## Finding a crystal with a target minimum optical phonon frequency among crystals of space group P3m1

We search among 10 crystals of space group P3m1 for a crystal with a minimum optical phonon frequency of 44.89 cm⁻¹, within 4.00 cm⁻¹. We calculate the minimum optical phonon frequency for one candidate at a time with vdW-DF-C09 in SIESTA 5.4.2. Earlier calculations provide the volume per atom of each candidate, listed in the following table.

```
candidate   volume per atom (Å³)
Ga2InSbAs2                  27.3
MgSiN2                      11.1
MgCdS2                      24.1
Ge3Te2Se                    25.9
GaInN2                      13.8
Si3Sn                       23.8
MgZn2SeS2                   22.0
MgCdSe2                     27.6
Si3Pb                       24.8
MgGeN2                      12.3
```

The choice of candidates follows a trend seen in earlier results for crystals of space group P3m1. In these, a larger volume per atom usually comes with a lower minimum optical phonon frequency. We start with MgSiN2 and obtain a minimum optical phonon frequency of 202.07 cm⁻¹. Since the result is too high, the next candidate has a larger volume per atom. MgCdSe2 (27.6 Å³) gives 45.73 cm⁻¹. This crystal fulfils the criterion, which concludes the search.